A crystal with a band gap of 0.935 eV within 0.030 eV is sought among 13 crystals that contain selenium. The calculations, performed one candidate at a time, employ r2SCAN+D4 in VASP 6.6.1. All calculations were performed on structures previously relaxed at the PBE+D3(BJ) level. Known values of mean atomic mass for the candidates are given below.

| candidate | structure | mean atomic mass (u) |
|---|---|---|
| Bi4Te5Se | P2/m | 155.29 |
| CdSe | P3_221 | 95.69 |
| Ga2In4Se5S | Cm | 85.47 |
| AlGaTl2Se3S | P3m1 | 96.80 |
| Ga3InTe2Se2 | P3m1 | 92.14 |
| BiSb3Te3Se3 | R3m | 119.40 |
| BiSe | P2_1/c | 143.98 |
| Bi2Te2Se | P2/m | 150.43 |
| In4Se3S | P-6m2 | 91.03 |
| Sb4Se3S3 | Pmc2_1 | 82.01 |
| Bi5SbTe5Se4 | Cm | 141.37 |
| AlGaIn2Se2S2 | Pm | 68.55 |
| Bi2Sb2Te2Se3S | Pm | 118.57 |

Among crystals that contain selenium, previous calculations indicate that a higher mean atomic mass generally accompanies a smaller band gap, and the selection is made accordingly.

We begin with BiSe, for which the band gap comes out as 0.000 eV. The result being too low, the search proceeds to AlGaIn2Se2S2, whose mean atomic mass of 68.55 u is lower. It returns 1.437 eV. Drawing a straight line through the last two points, the target corresponds to a mean atomic mass near 94.90 u. Of those left, CdSe is closest at 95.69 u, and its result is 0.916 eV. Accordingly, this is the crystal in question, and the search ends here.